The task is to find the biaxial strain in the (001) plane at which MgO2 (Pa-3) has a volume per atom of 9.32 Å³. A deviation of 0.01 Å³ is allowed. Each run is a calculation with PBEsol, done in the unnamed code. A calculation is possible at -1.5, -1, -0.5 and 0 %, but at no other setting.

At −0.5 %, the first calculation gives 9.39 Å³. We have a value that is too high. It is known that stretching a crystal usually gives it more volume. This points to −1.5 % as the next setting. That run gives 9.26 Å³.

The last two runs define a straight line. On it, the target lies at roughly −1.04 %. The closest setting we can use is −1 %, which gives 9.32 Å³. This is within the tolerance, so the search ends.